Calculations with PBEsol in Quantum ESPRESSO are used to find the pressure at which the maximum zone-centre phonon frequency without LO shift of GaAl3N4 (P-43m) comes to 728.4 cm⁻¹, within 3.0 cm⁻¹. The runs are limited to 0, 4, 8, 12 and 16 GPa, and no other settings can be calculated.

A first run was made at 0 GPa, giving 703.1 cm⁻¹. Since the first run, at an extreme setting, gave a value that was too low, the settings on one side only are left. The next run is made with 8 GPa, giving 734.5 cm⁻¹.

The target lies between the results at 0 GPa and 8 GPa, so 4 GPa was tried next. It gave 719.3 cm⁻¹. The target of 728.4 cm⁻¹ lies between the results for 4 GPa and 8 GPa, which are neighbouring settings, but neither result is within the tolerance. The closest result, 734.5 cm⁻¹, is obtained with 8 GPa. A straight line between the two results reaches the target at about 6.4 GPa.

For reference, the runs are tabulated below in the sequence in which they were performed.

| pressure (GPa) | max. phonon at Γ, no LO shift (cm⁻¹) |
|---|---|
| 0 | 703.1 |
| 8 | 734.5 |
| 4 | 719.3 |